**Setting the volume per atom of ZnS (wurtzite) by means of pressure**

The task is to find the pressure at which the volume per atom of ZnS (wurtzite) reaches 18.5 Å³, within 0.1 Å³. Calculations with PBE in Quantum ESPRESSO answer this. Calculations are available only at 0, 2.5, 5 and 7.5 GPa.

A first calculation at 0 GPa yields 20.1 Å³.

A result that is too high calls for a change of setting. The change is chosen because pressure lowers the volume per atom. 2.5 GPa is taken next. It yields 19.5 Å³.

By a straight line through the last two results, the target lies at about 6.7 GPa. Of the available settings, 7.5 GPa is nearest. It yields 18.4 Å³.

This value is close enough to the target. The search is complete.